I looked among 12 crystals of space group P-4m2 for an estimated Vickers hardness of 6.4 GPa, within 0.1 GPa. The estimated Vickers hardness was calculated for one candidate after another, with PBEsol in the unnamed code.

Values of the bulk modulus from earlier calculations are available for all candidates. They are listed here.

| candidate | bulk modulus (GPa) |
|---|---|
| Ga3AlAs4 | 70.3 |
| In3AsP2 | 63.0 |
| Si3Ge | 87.6 |
| Ge3Sn | 58.4 |
| Al2AsP | 79.4 |
| GaInAs2 | 61.4 |
| Al3AsP2 | 81.8 |
| GeSn2C | 78.2 |
| SiGe3 | 74.8 |
| Ga2AsP | 76.8 |
| GaIn3Sb2As2 | 50.3 |
| In2AsP | 60.3 |

I relied on a trend seen in earlier results for crystals of space group P-4m2: where the bulk modulus is higher, the estimated Vickers hardness is mostly higher as well. My first calculation was for Ge3Sn. The result is 5.4 GPa. Too low, so I looked for a higher bulk modulus and took In3AsP2 (63.0 GPa). The result is 4.6 GPa. Against the rule of thumb, In3AsP2 took the result further from the target. The bulk modulus alone does not decide the outcome, and the search goes on. Since the result is too low, the next candidate has a higher bulk modulus. I chose Ga2AsP (76.8 GPa), which gives 7.2 GPa. The linear estimate from the last two results is a bulk modulus of about 72.6 GPa. Among the remaining crystals, SiGe3 with 74.8 GPa is nearest, and its result is 8.0 GPa. The rule of thumb failed for SiGe3, whose result moved away from the target. The bulk modulus is not the only factor, so I went on with the search. Since the result is too high, the next candidate has a lower bulk modulus. I chose Ga3AlAs4 (70.3 GPa), which gives 6.4 GPa. This crystal meets the target of 6.4 GPa, and I ended the search here.